# Target Fermi velocity for ZrTiN2 (P4/mmm): search over biaxial strain in the (001) plane

The biaxial strain in the (001) plane is sought at which ZrTiN2 (P4/mmm) has a Fermi velocity of 7.096 ×10⁵ m/s, to within 0.020 ×10⁵ m/s. The Fermi velocity is calculated with PBE using Quantum ESPRESSO. Calculations are available only at the following settings: -2.4, -1.2, 0, +1.2 and +2.4 %.

At 0 %, the first run yields 7.034 ×10⁵ m/s. Being too low, and with the direction not yet known from one run, the result calls for a second run at -2.4 %. This gives 7.145 ×10⁵ m/s. From a straight line through the two latest runs, the target lies at about -1.3 %. The nearest setting available is -1.2 %. It gives 7.086 ×10⁵ m/s. This meets the target within the tolerance. In total, three runs were needed.